**Finding the biaxial strain in the (001) plane that gives ZrHfTi2O8 (I-4) a chosen density**

For ZrHfTi2O8 (I-4), the question is which biaxial strain in the (001) plane gives a density of 6.075 g/cm³ within 0.020 g/cm³. It is answered with PBE calculations, run in GPAW. The choice is limited to -2.4, -1.2, 0, +1.2 and +2.4 %, since these are the only settings at which runs can be made.

Starting at 0 %, the calculation gives 6.258 g/cm³. It is known that stretching a crystal usually lowers its density. As the value obtained so far is too high, the search moves to +1.2 %, and the result there is 6.166 g/cm³. A straight line through the last two runs reaches the target at about +2.4 %. The nearest available setting is +2.4 %, which gives 6.077 g/cm³. This meets the target of 6.075 g/cm³ within the tolerance, and no further runs are needed.